Selecting among crystals that contain magnesium by band gap

The task is to find a crystal with a band gap of 4.14 eV, within 0.10 eV, among 12 crystals that contain magnesium. Each candidate is calculated separately with HSE06 in VASP. The structures used here come from an earlier relaxation with PBE.

The candidates and their known mean atomic masses appear in the table.

```
candidate            structure  mean atomic mass (u)
Mg3CdO4                  Pm-3m                  31.2
Mg2ZnCd3Se5S              P3m1                  73.2
Mg2ZnS3                   P3m1                  35.0
RbMgF3        cubic perovskite                  33.4
MgSiP2                  Pna2_1                  28.6
NaMgSb                  P4/nmm                  56.4
MgCdO2                  P4/mmm                  42.2
Mg6ZnCd3O10                 Pm                  35.4
Mg3ZnO4                   R-3m                  25.3
Mg2CdN2                  P-3m1                  37.8
MgCdTeS                    R3m                  74.1
MgAl2SiO6                P-6m2                  20.2
```

Among crystals that contain magnesium, a higher mean atomic mass has in earlier results mostly gone together with a smaller band gap. The search draws on this tendency.

1. Starting with RbMgF3, we obtain 9.19 eV.
2. The next candidate, MgCdTeS, has a higher mean atomic mass of 74.1 u, since the last result was too high. It gives 1.53 eV.
3. By a linear estimate from the last two results, the target corresponds to a mean atomic mass near 60.2 u. The closest remaining candidate is NaMgSb (56.4 u), which yields 1.62 eV.
4. The next candidate, Mg2ZnS3, has a lower mean atomic mass of 35.0 u, since the last result was too low. It gives 3.70 eV.

After four runs, the search has not found the wanted crystal. The results and the guiding rule place its mean atomic mass between 33.4 u and 35.0 u, with 4.14 eV as the aim. No untried candidate falls in this interval. The nearest value came from Mg2ZnS3, with 3.70 eV.